For Hf2Rh (I4/mcm), the biaxial strain in the (100) plane is sought at which its density comes to 13.098 g/cm³, within 0.010 g/cm³, by means of r2SCAN calculations performed with VASP. Calculations are available only at -1, 0, +1 and +2 %, so the answer can be given only in terms of these settings.

Starting at 0 %, the first run returns 13.166 g/cm³. The present value is too high. Given that stretching a crystal usually lowers its density, the appropriate step is towards +1 %, and the run at that setting returned 13.092 g/cm³. The result is thus within the tolerance, which concludes the search after two runs. By interpolation between the runs, a value of exactly 13.098 g/cm³ corresponds to a setting of about +0.92 %.